Sought here is the share of Br replaced by Cl at which CdGeBr6 (single layer) attains an ionisation energy of 7.044 eV, within 0.040 eV, as calculated with PBEsol in GPAW 26.7.0. Calculations can only be run at 0, 33.3, 66.7 and 100 %.

At 100 %, the first run gives 7.661 eV. Because the opening run already used the outermost setting and came out too high, the search could move in one direction only. The next run used 33.3 %, with the result 7.064 eV. The target of 7.044 eV is met within the tolerance, and no further runs are needed.